At what pressure does the density of SrSnO3 (I4/mcm) come to 6.55 g/cm³, within 0.01 g/cm³? Calculations with rigid-ion Morse in LAMMPS 22 Jul 2025 answer this. The available settings are limited to 0, 1.5, 3 and 6 GPa.

The first calculation is done at 0 GPa. It comes out at 6.31 g/cm³.

Our current value is too low, and pressure raises the density. The search therefore moves to 1.5 GPa, which gives 6.37 g/cm³.

A linear estimate from the last two runs points to about 6.0 GPa. The nearest setting we can use is 6 GPa, and it gives 6.55 g/cm³.

The result falls within the tolerance, so the search is finished after three runs.

To close this part, the table below shows each of the runs in turn, in the order they were made.

| pressure (GPa) | density (g/cm³) |
|---|---|
| 0 | 6.31 |
| 1.5 | 6.37 |
| 6 | 6.55 |